Target: a formation energy of -0.298 eV/atom, with a tolerance of 0.050 eV/atom, from a pool of 9 crystals that contain cadmium. We calculate candidates one by one with PBE in GPAW.

Earlier calculations provide the mean nearest-neighbour distance for every candidate, listed in the following table.

```
candidate          mean nearest-neighbour distance (Å)
CdTe (P6_3/mmc)                                 2.8360
ZnCdSiGeO6 (R3)                                 1.8870
RbCd2AsTe (I-4m2)                               2.8857
Cd2BiAsS6 (P-31m)                               2.5276
Zn3CdHg2Se6 (Cm)                                2.5366
VAlCd4O8 (P2/m)                                 2.0157
Zn3CdS4 (P-43m)                                 2.3908
InCd (WC type)                                  3.2635
MgCd3Se2S2 (P3m1)                               2.5777
```

In earlier results for crystals that contain cadmium, the formation energy was mostly higher where the mean nearest-neighbour distance was larger. This tells us which candidate to try next.

First up is MgCd3Se2S2, which gives -0.798 eV/atom.

Since that is too low, we choose CdTe, with a larger mean nearest-neighbour distance of 2.8360 Å, and obtain -0.314 eV/atom.

This is the crystal we were after, found after two runs.